This brief seeks the share of P replaced by As that brings the density of MoP (WC type) to 8.74 g/cm³ within 0.07 g/cm³, using PET-OMat-S in UPET 0.3.1. The choice of setting is confined to 0, 33.3, 66.7, 83.3 and 100 %.

A first run at 83.3 % yields 8.49 g/cm³. This is too low, and one run does not show which way to move, so a second run is made at 100 %. It gives 8.71 g/cm³. That is close enough to 8.74 g/cm³, and the search finishes here.